Which of 9 crystals that contain nitrogen has a band gap of 1.59 eV, within 0.07 eV? We calculate the band gap one candidate at a time with PBEsol in Quantum ESPRESSO 7.5. Before these calculations, all structures were relaxed with a different method, PBE.

The mean atomic masses of the candidates, known in advance, are:

| candidate | mean atomic mass (u) |
|---|---|
| ZrHfMo4N6 (P3m1) | 61.5 |
| ScGaInN3 (P-3m1) | 45.3 |
| NbN (WC type) | 53.5 |
| ZrW3N4 (P3m1) | 87.3 |
| Sc3AlB2N6 (Cm) | 22.3 |
| Al2InN3 (Cm) | 35.1 |
| HfMoN2 (P-6) | 75.6 |
| Al2GaInN4 (I-42m) | 36.8 |
| MgSiN2 (I-42d) | 20.1 |

The choice is guided by earlier results for crystals that contain nitrogen: where the mean atomic mass is higher, the band gap is mostly smaller.

1. The first result, for ZrW3N4, is 0.00 eV.
2. Since the value is below the target, we turn to NbN, with a lower mean atomic mass of 53.5 u. It returns 0.00 eV.
3. The value is short of the target, so we pick Sc3AlB2N6, whose mean atomic mass is lower at 22.3 u. The calculation gives 1.56 eV.

This is within the tolerance, so this crystal is the one sought.